The biaxial strain in the (11-20) plane is sought at which BP (wurtzite) has a minimum direct gap of 3.511 eV within 0.020 eV. Each run is a G0W0@PBE calculation in VASP. Structures had been relaxed with PBEsol before these calculations. The choice of setting is restricted to 0, +0.8, +1.6 and +2.4 %.

Starting at 0 % gives 3.607 eV. Since the first run, at an extreme setting, came out too high, only the settings on one side remain. Setting +1.6 % follows and gives 3.409 eV. A straight line through the last two runs reaches the target at about +0.78 %. The nearest available setting, +0.8 %, gives 3.521 eV. The target 3.511 eV is met within the tolerance, which ends the search after three runs.